**The volume per atom of FeSe (Cmme) as a function of biaxial strain in the (001) plane**

The aim is to find, by calculation with rev-vdW-DF2 in VASP 6.6.1, the biaxial strain in the (001) plane for which the volume per atom of FeSe (Cmme) equals 18.60 Å³ within 0.01 Å³. Calculations are available at 0, +0.5, +1 and +1.5 % and at no other settings.

The first run, at +1 %, gives 18.52 Å³. With the current result too low, the next step follows from the fact that stretching a crystal usually gives it more volume. That step is +1.5 %, and its value is 18.61 Å³. Since this falls within the tolerance, the search is complete.